The task is to pick, from 11 crystals of four elements, the one whose band gap is 3.46 eV within 0.10 eV. We work through the candidates one by one, using WC in GPAW 26.7.0. Before these calculations, the crystal structures had been relaxed with a different method, r2SCAN. The table below gives the mean atomic mass of each candidate, which we know beforehand.

| candidate | structure | mean atomic mass (u) |
|---|---|---|
| In2Ag2Au3Sn3 | Pm | 139.24 |
| Mg3Zn3Se4S2 | P-4m2 | 54.09 |
| Zn2CdSeS2 | P3m1 | 64.38 |
| AgHgAsS3 | Cc | 79.93 |
| Hf2NbFeO8 | Cmm2 | 52.81 |
| MgSc4ZnSe8 | F-43m | 64.38 |
| HfSnPb2O6 | Pmm2 | 80.76 |
| SiGeN2O | P2_1 | 28.95 |
| LuSc2AlO6 | P-6m2 | 38.79 |
| GePbTeSe | P4/mmm | 121.60 |
| ZrHfN2O | Cm | 62.75 |

A useful pattern from earlier results: among crystals of four elements, a higher mean atomic mass mostly comes with a smaller band gap. We will use this as a guide.

Starting with Hf2NbFeO8, we get a band gap of 0.60 eV. Too low. The next candidate should have a lower mean atomic mass, so we take SiGeN2O, at 28.95 u, and get 3.90 eV. From a linear estimate through the last two points, the target lay near a mean atomic mass of 32.13 u. The nearest candidate left was LuSc2AlO6, with 38.79 u. Its result was 3.48 eV. We are now close enough to the target of 3.46 eV, and this crystal is the one we wanted.